In this part we want to find the biaxial strain in the (010) plane at which the mean nearest-neighbour distance of NdGa (Cmcm) reaches 2.902 Å, within 0.004 Å. To answer this we ran calculations with PBE in VASP. The runs were limited to -2, -1, 0, +1 and +2 %, so no other settings were available to us.

We started at 0 % and got 2.911 Å.

Our current value is too high. From physics we expect that stretching a crystal usually moves its atoms apart. Following that, we chose -2 %, and it gave 2.873 Å.

With the target between the values at -2 % and 0 %, the obvious next step is -1 %, which lies in between: 2.892 Å.

In the end no setting worked. The settings -1 % and 0 % are neighbours, and 2.902 Å falls between their results, yet both miss the tolerance. The nearest is 0 %, giving 2.911 Å, and a linear interpolation puts the target at roughly -0.5 %.

Below is a table of all the runs mentioned above, kept in the order in which they were run.

| strain (%) | mean nearest-neighbour distance (Å) |
|---|---|
| 0 | 2.911 |
| -2 | 2.873 |
| -1 | 2.892 |